This search goes through 12 crystals that contain calcium looking for an elastic constant C13 of 53 GPa (tolerance 3 GPa). Each candidate is calculated on its own, using SevenNet-0 in SevenNet 0.13.0.

For a start, here is the formation energy of each candidate from earlier calculations.

```
candidate    structure  formation energy (eV/atom)
CaTiS3            P4mm                      -1.471
CaNi4Si2Pb       P-6m2                      -0.374
Ca2TiNbO6       P4/mmm                      -2.894
Ca3BPO3       P6_3/mmc                      -2.357
Ca2IrSnO6       P4/mmm                      -1.766
K2CaH4          I4/mmm                      -0.346
Ca2SO           P4/mmm                      -2.316
SrCa6Ge         P4/mmm                      -0.116
Ca2LaSiP          P4mm                      -0.336
CaLi2MgP2O8        P-3                      -2.638
CaNb2PbO6       P4/mmm                      -2.344
Ca3SeO2          P-3m1                      -2.477
```

The choice is guided by earlier results for crystals that contain calcium, where a higher formation energy mostly came with a lower elastic constant C13. SrCa6Ge goes first and gives 15 GPa. That falls short. Trying a lower formation energy with CaTiS3 (-1.471 eV/atom) gives 23 GPa. Too low, so we chose Ca3SeO2, with a lower formation energy of -2.477 eV/atom. It gives 36 GPa. Below target. Next is Ca2TiNbO6, with a lower formation energy (-2.894 eV/atom). Result: 102 GPa. The linear estimate points to a formation energy of about -2.584 eV/atom. Closest among the rest is CaLi2MgP2O8, with -2.638 eV/atom. Result: 52 GPa. This one fits 53 GPa within the tolerance, so the search ends here after five runs.